**NbBiO4 (I-4m2): the pressure that gives a chosen change in volume per atom**

At which pressure does the change in volume per atom of NbBiO4 (I-4m2) reach -3.49 %, within 0.40 %? Calculations with SevenNet-l3i5 in SevenNet answer this. Calculations can be done at 5, 10, 15 and 20 GPa and at no other setting.

Starting at 20 GPa, the result is -10.75 %. A value that is too low at the outermost setting leaves a single direction open. The search therefore continues with 10 GPa and obtains -6.17 %. By a linear estimate from the last two runs, the target lies at about 4.1 GPa. The next run is at 5 GPa, the nearest available setting, and gives -3.31 %. With this value the target of -3.49 % is met, and no further run is needed.